This search seeks the biaxial strain in the (100) plane for which the volume per atom of W5Mo (C2/m) equals 16.435 Å³ within 0.040 Å³. All runs are r2SCAN calculations in VASP. Only the settings 0, +1.2, +2.4 and +3.6 % are available for calculation.

At 0 %, the first run yields 15.930 Å³. The last result was too low. The relevant physical fact is that stretching a crystal usually gives it more volume. Accordingly, +1.2 % was chosen next. This run gave 16.179 Å³. From a straight line through the last two results, the target lies at about +2.4 %. The next run is at +2.4 % and gives 16.443 Å³. The target is met within the tolerance. The search ends with this run.